# Searching among sheets that contain silicon for a target density of states near the Fermi level

The aim is to find which of 11 sheets that contain silicon has a density of states near the Fermi level of 0.478 states/eV per atom within 0.010 states/eV per atom. Calculations with rev-vdW-DF2 in VASP treat the candidates one after the other.

The following table collects the mean nearest-neighbour distance of each candidate as obtained in earlier calculations.

```
candidate	form	mean nearest-neighbour distance (Å)
Si4Ge2SnC3	single layer	2.04
SiSnPbC	single layer	2.21
ZnSiS3	single layer	2.31
Si2Pb3C3	single layer	2.05
MnSiS3	single layer	2.32
Si2SnC3	2 layers	1.84
CaSiTe3	single layer	2.91
SiPb3C2	2 layers	2.26
Zn3SiSe	3 layers	2.47
ZnSiTe3	3 layers	2.74
CdSiS3	single layer	2.43
```

Earlier results for sheets that contain silicon show that those with a larger mean nearest-neighbour distance mostly have a higher density of states near the Fermi level, and this guides the choice of candidates.

The search begins with CaSiTe3, which yields 0.666 states/eV per atom. To bring the value down, we move to Zn3SiSe, which has a smaller mean nearest-neighbour distance (2.47 Å). Its result is 0.210 states/eV per atom. A straight line through the last two results puts the target at a mean nearest-neighbour distance of about 2.73 Å. Of the remaining candidates, ZnSiTe3 comes closest (2.74 Å) and gives 0.473 states/eV per atom. The value matches the target of 0.478 states/eV per atom within the tolerance, so this crystal ends the search after three runs.